The task is to determine the pressure at which the density of AlAs (zinc blende) reaches 3.64 g/cm³, within 0.01 g/cm³. This is addressed by calculations with PET-OMat-S in UPET 0.3.1. Calculations are available only at the following settings: 0, 1, 2 and 3 GPa.

At 0 GPa, the initial run gives 3.59 g/cm³.

The value so far is too low. Since pressure raises the density, the next run uses 1 GPa, which gives 3.64 g/cm³.

This is within the tolerance of the target, and the search ends.